### Matching the density of YHf2Ta (Pmm2) to a target value through the biaxial strain in the (001) plane

The aim is a density of 11.56 g/cm³ for YHf2Ta (Pmm2), within 0.01 g/cm³. The biaxial strain in the (001) plane required is searched for with PBE in VASP. No settings other than -2.4, -1.6, -0.8 and 0 % were considered in the runs.

At -0.8 %, the first run yields 11.38 g/cm³. It is known that stretching a crystal usually lowers its density. As the current value is too low, -1.6 % is run next and gives 11.47 g/cm³. Linear estimation from the last two results gives about -2.40 %. At -2.4 %, the nearest setting available, 11.56 g/cm³ is obtained. This result lies within the tolerance, so no further runs are made.